So we have 11 crystals that contain tellurium to pick from. Target maximum zone-centre phonon frequency without LO shift: 119 cm⁻¹, tolerance 10 cm⁻¹. Calculations are PBEsol in VASP, one crystal at a time.

The table below shows the mean nearest-neighbour distance for each candidate. We have these from earlier calculations.

```json
[
  {"candidate": "BaAl2Te4", "structure": "I422", "mean nearest-neighbour distance (Å)": 2.769},
  {"candidate": "ScAgTeS", "structure": "Pmm2", "mean nearest-neighbour distance (Å)": 2.549},
  {"candidate": "NaGaTe2", "structure": "I-42d", "mean nearest-neighbour distance (Å)": 2.737},
  {"candidate": "Zn2CdTeS2", "structure": "P3m1", "mean nearest-neighbour distance (Å)": 2.430},
  {"candidate": "NaSbTe2", "structure": "R-3m", "mean nearest-neighbour distance (Å)": 3.100},
  {"candidate": "HgZnTe2", "structure": "P3m1", "mean nearest-neighbour distance (Å)": 2.685},
  {"candidate": "BaTeO3", "structure": "P2_1/m", "mean nearest-neighbour distance (Å)": 2.053},
  {"candidate": "GeBiTe2", "structure": "P2/m", "mean nearest-neighbour distance (Å)": 3.091},
  {"candidate": "Zn3Cd2TeS4", "structure": "R3m", "mean nearest-neighbour distance (Å)": 2.402},
  {"candidate": "Sn2Sb2Te5", "structure": "Cm", "mean nearest-neighbour distance (Å)": 2.969},
  {"candidate": "GaCuTeS", "structure": "R3m", "mean nearest-neighbour distance (Å)": 2.344}
]
```

In crystals that contain tellurium, earlier results link the two the other way round. A larger mean nearest-neighbour distance mostly means a lower maximum zone-centre phonon frequency without LO shift. We let that steer the choice.

The first run is GaCuTeS, and it gives 377 cm⁻¹.

Above target. Next is BaAl2Te4, whose mean nearest-neighbour distance is larger, at 2.769 Å. We get 343 cm⁻¹.

Too high. So next we want a larger mean nearest-neighbour distance. That's GeBiTe2, at 3.091 Å. It gives 121 cm⁻¹.

So this is the crystal we were looking for.